The question is which biaxial strain in the (110) plane brings the volume per atom of HgTe (zinc blende) to 33.372 Å³, within 0.050 Å³. It is answered with Stillinger-Weber in LAMMPS. Values are available at -3, -2, -1 and 0 %. Other settings have no entries.

The first run, at 0 %, gives 33.698 Å³.

Because stretching a crystal usually gives it more volume, a value that is too high calls for a move to −1 %. The run with −1 % gives 33.363 Å³.

This matches the target of 33.372 Å³ within the tolerance. The search stops after two runs.